### The Fermi velocity of crystals of three elements and a search for a chosen value

Which of 8 crystals of three elements has a Fermi velocity of 2.60 ×10⁵ m/s, within 0.20 ×10⁵ m/s? To find out, we calculate the Fermi velocity with r2SCAN-L in VASP 6.6.1, one candidate at a time. Keep in mind that a different method, r2SCAN, was used to relax the crystal structures before these calculations were done.

Here are the candidates with their mean atomic mass, which is known in advance.

| candidate | structure | mean atomic mass (u) |
|---|---|---|
| GaInAs2 | R-3m | 84 |
| MoSiC2 | R3m | 37 |
| NbSiC2 | R3m | 36 |
| AgPtBi2 | P-3m1 | 180 |
| InAuTe2 | R3m | 142 |
| TiVC2 | R-3m | 31 |
| VSiC2 | R3m | 26 |
| WSiC2 | R3m | 59 |

For crystals of three elements, earlier results show that the mean atomic mass and the Fermi velocity mostly rise together, so that a higher mean atomic mass goes with a higher Fermi velocity. We used this trend to pick the next candidate.

We begin the search with NbSiC2 and obtain a Fermi velocity of 3.19 ×10⁵ m/s. That is too high. The next candidate should have a lower mean atomic mass, so we choose VSiC2, with 26 u, and obtain 2.46 ×10⁵ m/s. This is the crystal we were looking for, so the search ends here after two runs.